The goal is a density of 8.31 g/cm³ for FeNi (CsCl type), within 0.02 g/cm³. We vary the pressure and calculate with PBE in VASP. Calculations are available only at 0, 2.5, 5 and 7.5 GPa.

The first run, at 5 GPa, gives 8.43 g/cm³. The current result is too high. It is known that pressure raises the density. The search therefore moves to 0 GPa, which gives 8.21 g/cm³.

A linear estimate from the last two runs gives about 2.3 GPa. We run at 2.5 GPa, the closest setting, and obtain 8.32 g/cm³. The tolerance is met, and the search ends here.